Among 14 films that contain aluminium, we want one with an ionisation energy of 7.016 eV, give or take 0.100 eV. The calculations use r2SCAN in VASP 6.6.1 and treat one candidate per run. The crystal structures were relaxed beforehand with PBEsol, a different method from the one used for these values.

Earlier calculations give the band gap of each candidate, listed in the table below.

```
candidate	crystal structure	film	band gap (eV)
Al4GaAs5(100)	I-4	4.5 Å	0.19
AlB2N3(110)	–	8 Å, Al at the surface	0.33
Al2SbAs(110)	–	8 Å, Sb at the surface	0.74
Al3In2AsP4(11-20)	R3m	6.0 Å	0.81
Al3AsP2(11-20)	P3m1	5.9 Å	0.56
Al2B2PN3(010)	Cm	6.7 Å	1.99
Al5As2P3(110)	–	10 Å, As at the surface	1.12
Y6Sc3Al3Se4O14(11-20)	–	8 Å, Se at the surface	2.93
AlInO3(11-20)	R3m	9.7 Å	1.87
NbAlO4(100)	C2/m	17.4 Å	3.62
Sc3AlN4(100)	I4/mmm	11.0 Å	0.84
AlP(110)	zinc blende	5.8 Å	0.63
AlSb(110)	zinc blende	13.1 Å	0.86
Al4InAs2P3(100)	Imm2	6.0 Å	0.49
```

To choose the next candidate, the workflow relies on earlier results for films that contain aluminium: in these, a larger band gap mostly comes with a higher ionisation energy.

Our first calculation, for NbAlO4(100), gives an ionisation energy of 8.005 eV.

The target lies below this result, so the search continues with Y6Sc3Al3Se4O14(11-20), which has a smaller band gap of 2.93 eV. It yields 7.062 eV.

That settles it after two runs: this crystal is the one we were looking for.